The target is a density of 4.311 g/cm³ for MgZnO2 (P3m1), within 0.009 g/cm³, and the variable to adjust is the biaxial strain in the (0001) plane. Each run was a calculation with rigid-ion Morse in LAMMPS 22 Jul 2025. Only a fixed set of settings was available for the calculations, namely -4.5, -3, -1.5 and 0 %, so the answer has to be one of these.

A first run was made at 0 %, and the result is 4.265 g/cm³. It is known that stretching a crystal usually lowers its density. As the result up to this point was too low, this pointed towards -1.5 %, which gave 4.308 g/cm³. Since this is within the tolerance, the search stopped at this point, having taken two runs.